This search looks among 11 crystals that contain antimony for a maximum atomic spin moment of 1.26 μB, within 0.10 μB, calculating one candidate at a time with PBE in VASP 6.6.1.

The table below lists the density of states near the Fermi level of each candidate, taken from earlier calculations.

```
candidate           DOS within 0.2 eV of the Fermi level (states/eV per atom)
Ba2MnReSb4 (I-4m2)                                                      0.564
Co6PbSb (P4/mmm)                                                        1.637
CrAlCoSb (P2_1)                                                         0.673
Mn3Pt3SbP2 (P-6)                                                        0.477
LaFe2SbO6 (R3)                                                          0.407
FeRuSb2O6 (C2/m)                                                        0.614
InCo2Sb (P-6m2)                                                         0.812
NaMnSb (P4/nmm)                                                         0.625
BaLaMn2Sb4 (I4mm)                                                       0.561
FeAgSnSb (Pmn2_1)                                                       0.806
CaMnSb2 (I4/mmm)                                                        0.631
```

Earlier results for crystals that contain antimony show that those with a higher density of states near the Fermi level mostly have a smaller maximum atomic spin moment, and this guides the choice.

1. The first candidate is FeRuSb2O6, with a maximum atomic spin moment of 3.27 μB.
2. InCo2Sb follows, as its density of states near the Fermi level of 0.812 states/eV per atom is higher and the last result was too high. The result is 0.89 μB.
3. Drawing a straight line through the last two results points to a density of states near the Fermi level of about 0.781 states/eV per atom. FeAgSnSb, with 0.806 states/eV per atom, is nearest among those left and gives 2.23 μB.

After three runs, no crystal matching the target of 1.26 μB was found. The results and the search rule place the required density of states near the Fermi level between 0.806 states/eV per atom and 0.812 states/eV per atom. No remaining candidate lies in this interval. Closest so far: InCo2Sb, with 0.89 μB.